**Biaxial strain in the (0001) plane and the effective electron mass of TiSiC2 (P3m1)**

We seek the biaxial strain in the (0001) plane at which TiSiC2 (P3m1) has an effective electron mass of 0.91 mₑ, within 0.01 mₑ. The answer comes from LDA calculations in GPAW 26.7.0. All structures were first relaxed with PBEsol. The calculations here used those structures. The available settings are -1.5, 0, +1.5 and +3 %. No others can be used.

At +1.5 %, the first run yields 0.85 mₑ. This lies below the target. To learn which way to go, a second run follows at +3 %. It yields 0.82 mₑ.

The last two runs suggest, on a straight line, about -1.5 %. So the next run is at -1.5 %, the nearest setting. It gives 0.91 mₑ. This matches the target within the tolerance, so the search ends after three runs.